This entry searches for the biaxial strain in the (0001) plane at which ZrVN2 (P-3m1) has a density of 7.017 g/cm³, within 0.020 g/cm³. All runs use PBEsol in the unnamed plane-wave code. Runs are available only at -4.5, -3, -1.5 and 0 %.

At 0 %, the first run gives 6.870 g/cm³. So far the value is too low. The search moves to -3 % because stretching a crystal usually lowers its density. Result: 7.158 g/cm³.

A straight line through the two latest runs meets the target at about -1.5 %. At -1.5 %, the nearest setting, the run gives 7.009 g/cm³. This is within the tolerance. The search ends.